### Locating, among crystals that contain gallium, a crystal of given formation energy

Among 11 crystals that contain gallium, I looked for one with a formation energy of -0.2857 eV/atom within 0.0600 eV/atom, calculating the formation energy with PBE in CP2K for one candidate at a time.

The mean nearest-neighbour distance of every candidate is known from earlier calculations and is given in the following table.

| candidate | mean nearest-neighbour distance (Å) |
|---|---|
| TaGaO4 (Cmc2_1) | 1.900 |
| YGa3Pt (I-4m2) | 2.626 |
| ScGa5Co (P4/mmm) | 2.578 |
| Ga2Co (P4/mmm) | 2.514 |
| AlGa5P3N3 (Cm) | 2.076 |
| AlGa2As2N (Imm2) | 2.247 |
| Ga2AsP (Cm) | 2.425 |
| Ga2In2Sb2AsP (Pm) | 2.579 |
| AlGa2Sb3 (P3m1) | 2.699 |
| AlGaBi2O6 (R3) | 2.020 |
| NbVGa6 (C2/m) | 2.660 |

Among crystals that contain gallium, a larger mean nearest-neighbour distance has in earlier calculations mostly gone together with a higher formation energy, and I relied on this to choose the next candidate.

I began with AlGa5P3N3 and found a formation energy of -0.3995 eV/atom. The value falls short of the target. I therefore chose a candidate with a larger mean nearest-neighbour distance, namely AlGa2As2N (2.247 Å), and obtained -0.2841 eV/atom. This matches the target of -0.2857 eV/atom within the tolerance, so the search ended here after two runs.